We determine the thickness of a film with (110) faces at which CdTe (zinc blende) has an electron affinity of 3.94 eV. The tolerance is 0.03 eV. Calculations use PBE as implemented in Quantum ESPRESSO. Calculations are available only at 4.7, 7, 9.3 and 11.7 Å.

We start at 4.7 Å. This gives 3.49 eV.

Starting from the end of the range gives a value that falls short of the target. All remaining settings lie on one side. The next choice is 9.3 Å, giving 3.95 eV.

It matches 3.94 eV within the tolerance. The search ends after two runs.